## Searching among crystals that contain aluminium for a target band gap

Which of 12 crystals that contain aluminium has a band gap of 2.8 eV, to within 0.1 eV? We calculate the band gap with SCAN in VASP 6.6.1, one candidate at a time. The geometries used here come from an earlier relaxation with r2SCAN.

The candidates and their known mean atomic masses are as follows.

| candidate | structure | mean atomic mass (u) |
|---|---|---|
| Al2SbAs | R3m | 62.7 |
| AlPO4 | I-4 | 20.3 |
| Nb6AlPb | Pm-3 | 99.0 |
| AlSb2As2N | I-4m2 | 72.4 |
| Sr3Al2Si2 | Immm | 53.3 |
| AlInO3 | R-3c | 38.0 |
| InAlN2 | Cm | 42.5 |
| AlInAsP | Cm | 61.9 |
| AlCu | P2/m | 45.3 |
| GaAlSb2 | Cm | 85.1 |
| AlBP2 | P3m1 | 24.9 |
| Ga3AlN4 | Cm | 36.5 |

Among crystals that contain aluminium, a higher mean atomic mass has mostly gone together with a smaller band gap in earlier results, and we use this to choose.

We calculate Nb6AlPb first and obtain 0.0 eV.

Since this falls short, we choose a candidate with a lower mean atomic mass, namely Al2SbAs (62.7 u). Its result is 0.9 eV.

The value is below the target, so we turn to a crystal with a lower mean atomic mass. For AlInO3, at 38.0 u, the result is 2.7 eV.

The search is therefore over: this crystal meets the requirement.